# Finding the biaxial strain in the (11-20) plane that gives CdTe (wurtzite) a chosen volume per atom

For CdTe (wurtzite), the question is at which biaxial strain in the (11-20) plane the volume per atom reaches 34.551 Å³, within 0.050 Å³. Calculations with SevenNet-l3i5+D3(BJ) in SevenNet 0.13.0 answer it one run at a time. It helps to keep in mind that the calculations cover just -2, -1, 0, +1 and +2 %, and nothing beyond these settings.

We begin at 0 %, which gives 34.839 Å³. With the current result too high, physics offers a clear hint: stretching a crystal usually gives it more volume. Following that hint, the search moves to −1 %, which gives 34.583 Å³. This result is within the tolerance, which brings the search to an end.